**Tuning the in-plane stress of CsPbF3 (cubic perovskite) by biaxial strain in the (001) plane**

We want the biaxial strain in the (001) plane at which CsPbF3 (cubic perovskite) has an in-plane stress of −1.8 GPa, to within 0.2 GPa. The runs below use LDA in SIESTA. Keep in mind that the calculations are available at -1.5, -0.75, +0.75 and +1.5 % and at no other settings.

A first calculation at −1.5 % returns −2.2 GPa. At this point the result is too low. It is known that more stretching needs more tensile stress. Following that, the next run uses −0.75 %, and the value there is −1.1 GPa. Neither −1.5 % nor −0.75 % gives a result within the tolerance, although the target of −1.8 GPa falls between them and no setting lies in between. The nearer one is −1.5 %, with −2.2 GPa. Linear interpolation suggests the target would be reached at about −1.23 %.